Target: a maximum zone-centre phonon frequency without LO shift of 288 cm⁻¹ (within 3 cm⁻¹) for ScN (rock salt). The biaxial strain in the (001) plane is varied and each setting is calculated with SevenNet-0 in SevenNet 0.13.0. The entries for this crystal cover 0, +1.5, +3 and +4.5 % and no other settings.

First run: 0 %, giving 217 cm⁻¹. A value below the target at the end of the range leaves only one direction open. The run with +1.5 % comes next and gives 236 cm⁻¹. The last two results, joined by a straight line, point to about +5.6 %. At +4.5 %, the nearest setting, the result is 286 cm⁻¹. The result lies within the tolerance, and the search stops here.